Which of 12 crystals that contain zinc has a shear modulus of 32 GPa, within 1 GPa? We answer this by calculating one candidate at a time with PET-MAD-S 1.6 in UPET 0.3.1.

For each candidate, the volume per atom is known from previous calculations, as listed here.

| candidate | structure | volume per atom (Å³) |
|---|---|---|
| ZnCd2Br4F2 | P4/mmm | 27.3 |
| Zn4Te3Se | P-43m | 27.0 |
| ZnCu2PbSe2S2 | Fmm2 | 22.3 |
| ZnIn2O4 | spinel | 12.7 |
| Zn5CdTe3Se3 | P31m | 26.6 |
| Zn4SeS3 | P-43m | 20.4 |
| Mg2Zn2HgSe5 | I-4m2 | 25.5 |
| NaLaZnCd3P4 | Pm | 22.3 |
| Zn8TeSe2S5 | Pm | 21.4 |
| Zn2GeSnAs4 | I-4 | 23.9 |
| HfZnCdPd | Pmmm | 17.5 |
| CdZnS2 | R3m | 22.4 |

For crystals that contain zinc, earlier results indicate that the shear modulus is mostly lower when the volume per atom is larger. The next candidate is chosen with this in mind.

1. For Zn5CdTe3Se3, the first candidate, the shear modulus is 23 GPa.
2. Too low. The next candidate should have a smaller volume per atom, so we take CdZnS2, whose volume per atom is 22.4 Å³. Result: 22 GPa.
3. CdZnS2 does not follow the rule of thumb: its result lies further from the target. This shows that the volume per atom is not all that matters. The search continues. We are below the target and go to a smaller volume per atom: the calculation for Zn4SeS3, with a volume per atom of 20.4 Å³, yields 33 GPa.

The search ends with Zn4SeS3, whose value of 33 GPa meets the target of 32 GPa, after three runs.